At what biaxial strain in the (0001) plane does the mean nearest-neighbour distance of Ta2W3N5 (P-6m2) reach 2.2249 Å, to within 0.0010 Å? This question is addressed here by calculations with PBE in VASP. The set of settings at which calculations were possible is limited to 0, +0.8, +1.6 and +2.4 %.

The first calculation, at 0 %, gives 2.2058 Å. Given that the present result is too low, and given that stretching a crystal usually moves its atoms apart, the appropriate next setting is +1.6 %. It gives 2.2188 Å. A straight line through the preceding two runs meets the target at approximately +2.35 %. Since +2.4 % is the nearest setting available, the calculation is made there, giving 2.2250 Å. Since this agrees with the target of 2.2249 Å to within the tolerance, the search concludes after three runs.